# Which of the crystals that contain lithium has the effective hole mass we want

Out of 10 crystals that contain lithium, which one has an effective hole mass of 0.543 mₑ, within 0.010 mₑ? We calculate effective hole mass one candidate at a time with PBEsol in GPAW 26.7.0. Earlier calculations give us the band gap for each candidate, listed here:

| candidate | band gap (eV) |
|---|---|
| NaLi2Y3S6 (C2/m) | 1.95 |
| NaLiY2Se4 (Cm) | 1.22 |
| LiH (rock salt) | 2.73 |
| LiLu4CuAg2S8 (Cm) | 1.68 |
| Li3ICl2 (I4/mmm) | 4.44 |
| Li6BiAs (P4/mmm) | 0.52 |
| Li2SnTe3 (Cc) | 1.02 |
| KNaLi2Te2 (Pmma) | 2.00 |
| LiLu4AlSe8 (F-43m) | 0.53 |
| SrLi4Se2I2 (P4/mmm) | 2.05 |

For crystals that contain lithium, a larger band gap has mostly gone with a larger effective hole mass in earlier results, so that's a useful guide here.

The first candidate is NaLiY2Se4, which gives 0.378 mₑ.

Since the result is below the target, we pick SrLi4Se2I2 with its larger band gap of 2.05 eV. That gives 0.668 mₑ.

From a straight line through the last two results, the target sits at about 1.69 eV in band gap. Nearest of the remaining candidates is LiLu4CuAg2S8 (1.68 eV), which gives 0.539 mₑ.

That's within the tolerance of the target, so we have found our crystal.